The volume per atom of LaYO3 (P3m1) is to be brought to 12.816 Å³, with a tolerance of 0.080 Å³, by varying the pressure. All values are obtained from LDA calculations in CP2K 2026.2. Only a limited set of settings is available for the calculations, namely 0, 5, 10 and 20 GPa.

At 0 GPa, the calculation yields 14.349 Å³. The next setting is fixed by the observation that pressure lowers the volume per atom. As the present value is too high, the run is made at 10 GPa. It gives 13.467 Å³.

A straight-line estimate from the last two runs gives approximately 17.4 GPa. The nearest possible setting, 20 GPa, is taken, and a value of 12.793 Å³ results. Since this lies within the tolerance, no further run is needed.